The task is to find, among 10 crystals that contain tellurium, a crystal with a band gap of 0.30 eV. The tolerance is 0.06 eV. The calculations use PBE+D3(BJ) in CP2K, one candidate at a time. Before these calculations, the structures were relaxed with another method. That method was PBE.

We know the mean atomic mass of each candidate in advance. The table shows these values.

| candidate | mean atomic mass (u) |
|---|---|
| AlGaCu2Te4 (I-4) | 91.77 |
| MgHgTeSe (Pmm2) | 107.87 |
| Mg8Te3SeS4 (P3m1) | 49.03 |
| Li2GeTeO6 (R3) | 31.01 |
| CsLiTeO4 (I-4) | 47.35 |
| MgZn3Te4 (P6_3mc) | 91.36 |
| ZnCd3Te3Se (R3m) | 108.05 |
| ZnCd3TeSe3 (R3m) | 95.89 |
| NaSbTeS (Pmm2) | 76.10 |
| Mg3ZnTe4 (P6_3mc) | 81.09 |

Within crystals that contain tellurium, crystals with a higher mean atomic mass mostly show a smaller band gap. This comes from earlier results. It guides which candidate we try.

The search begins with ZnCd3TeSe3, which gives 0.50 eV. Since the result is too high, the next candidate has a higher mean atomic mass. It is MgHgTeSe, whose mean atomic mass is 107.87 u. The calculation gives 0.32 eV. The result lies within the tolerance. So this is the crystal sought.